Dependence of the mean nearest-neighbour distance of In2TeS (Fmmm) on biaxial strain in the (001) plane

For In2TeS (Fmmm), the biaxial strain in the (001) plane is adjusted until the calculated mean nearest-neighbour distance lies within 0.001 Å of 2.825 Å. All runs use r2SCAN in VASP. Only the settings -1, -0.5, 0, +0.5 and +1 % can be computed.

A first calculation at -0.5 % returns 2.823 Å.

The current result is too low, and stretching a crystal usually moves its atoms apart. The search therefore moves to 0 %. Result: 2.829 Å.

Settings -0.5 % and 0 % are adjacent, and the target 2.825 Å falls between their results. Neither lies within the tolerance. Closest setting: -0.5 %, with 2.823 Å. Estimated setting for the target, by linear interpolation: about -0.33 %.